Screening of crystals of space group Amm2 by Debye temperature

Goal: find among 12 crystals of space group Amm2 one with a Debye temperature of 107.3 K within 10.0 K. Candidates are calculated one after another using PET-OMAD-S in UPET.

Earlier calculations give the mean nearest-neighbour distance for every candidate. These values are listed here.

| candidate | mean nearest-neighbour distance (Å) |
|---|---|
| VW2CN2 | 2.134 |
| TaW2CN2 | 2.178 |
| HfTiSi4 | 2.523 |
| Ag7Au2Sn3 | 2.872 |
| Al2InBSb2As2 | 2.386 |
| WMoN2 | 2.158 |
| BaBC7 | 1.611 |
| Ti3Mo3Si4 | 2.465 |
| Li2Nb3TeS6 | 2.472 |
| NbW2CN2 | 2.173 |
| MoPN3 | 1.710 |
| W2SiGe3 | 2.647 |

Guide for this search: among crystals of space group Amm2, those with a larger mean nearest-neighbour distance mostly have a lower Debye temperature. This comes from earlier results.

First: NbW2CN2. Result: 563.8 K. The result is above the target. Ag7Au2Sn3 has a larger mean nearest-neighbour distance (2.872 Å) and is tried next. It gives 114.0 K. This is the crystal the search was for. The search ends.